In this example, the question is at which pressure the mean nearest-neighbour distance of ScAl3 (Cu3Au type) reaches 2.841 Å, within 0.005 Å. To answer it, we run calculations with PBEsol in GPAW 26.7.0. In this tutorial, the only settings we can run are 0, 4, 8 and 12 GPa.

As a first run, we take 12 GPa. This gives 2.782 Å. So far the value is too low. Since pressure usually brings the atoms closer together, the next setting should lie on the side this points to, so we try 8 GPa. It gives 2.810 Å. Using a straight line through the two latest results, the estimate is about 3.6 GPa. The closest setting we can use is 4 GPa, and it yields 2.843 Å. Since this lies within the tolerance, no further runs are needed.